# Screening crystals that contain titanium for a specified density

The target is a density of 5.15 g/cm³, within 0.20 g/cm³, among 12 crystals that contain titanium. Calculations with PBEsol in GPAW were done for one candidate at a time. Below is a table of the candidates with their mean atomic mass, which is already known.

```
candidate      structure  mean atomic mass (u)
TiTeO4              Cmmm                 39.91
TiGaNiRu            P4mm                 69.34
SrCaTi2O6           Pmm2                 31.94
Ti3BeGa2           P-3m1                 48.68
HfTi3Si4            Pmmm                 54.30
Ti2TaVC4            C2/m                 46.96
Ti4Cu3Ir          P4/mmm                 71.79
TiSi2O6             C222                 22.23
Zr2HfTiN4           Cccm                 58.10
Hf3Ti2WN6           C2/m                 74.92
ZrTiWN3             P3m1                 60.83
Ti3Co2NiSi2Ge         Pm                 49.88
```

Previous results indicate that, for crystals that contain titanium, those with a higher mean atomic mass tend to have a higher density as well. I used this to select the candidates.

For the first candidate, HfTi3Si4, the density is 6.04 g/cm³. The value is above the target, so the next candidate has a lower mean atomic mass. This is Ti3BeGa2 (48.68 u), which gives 5.61 g/cm³. The last two results give a linear estimate of about 42.67 u for the mean atomic mass. Among those left, TiTeO4 comes nearest at 39.91 u, and its result is 5.48 g/cm³. As this is too high, a crystal with a lower mean atomic mass was needed, and SrCaTi2O6, at 31.94 u, gives 4.51 g/cm³. The closest result obtained was 5.48 g/cm³, for TiTeO4. According to the trend in the results and the guiding rule, a mean atomic mass between 31.94 u and 39.91 u would be needed, but no candidate left to try had a value in that range, and so the search was brought to an end at this point.